Crystals that contain nitrogen: matching a target density

Target: a density of 3.674 g/cm³, within 0.200 g/cm³. The candidates are 13 crystals that contain nitrogen. Their density is calculated one by one with PBEsol in Quantum ESPRESSO. The table below gives the known mean atomic mass of each candidate.

| candidate | structure | mean atomic mass (u) |
|---|---|---|
| GaIn4Sb3N2 | Imm2 | 92.2 |
| ZrTi5C2N2 | C2 | 38.3 |
| Sc3Al2N5 | Immm | 25.9 |
| Zr4TeSeN4 | C2/m | 62.7 |
| Al2In5N7 | C2 | 51.9 |
| Al8SiCS2N4 | Amm2 | 23.5 |
| CsNO3 | R3m | 39.0 |
| Cr2FeRuN | P4/mmm | 55.0 |
| Ti8Al4CN3 | P-3m1 | 34.1 |
| Li3N | P6/mmm | 8.7 |
| Al2GaInN4 | I-42m | 36.8 |
| V4Fe4N | Imm2 | 49.0 |
| Al2In3N5 | Imm2 | 46.8 |

The candidates are crystals that contain nitrogen. For such crystals that contain nitrogen, earlier results link a higher mean atomic mass with a higher density in most cases. The choice relies on this link.

The search starts with Zr4TeSeN4. The result is 6.660 g/cm³. That is too high. The next candidate has a lower mean atomic mass. It is Ti8Al4CN3, with a mean atomic mass of 34.1 u. It gives 4.334 g/cm³. A straight line through the last two results puts the target at a mean atomic mass of about 26.0 u. Of the remaining candidates, Sc3Al2N5 comes nearest, at 25.9 u. It gives 4.276 g/cm³. Too high. The next pick is Al8SiCS2N4, whose mean atomic mass is lower, at 23.5 u. The result is 2.836 g/cm³. In total, four runs were made. None produced the wanted crystal. Judging by the results and the guiding rule, the mean atomic mass sought lies between 23.5 u and 25.9 u. No remaining candidate has a mean atomic mass in that span. The closest value, 4.276 g/cm³, belongs to Sc3Al2N5.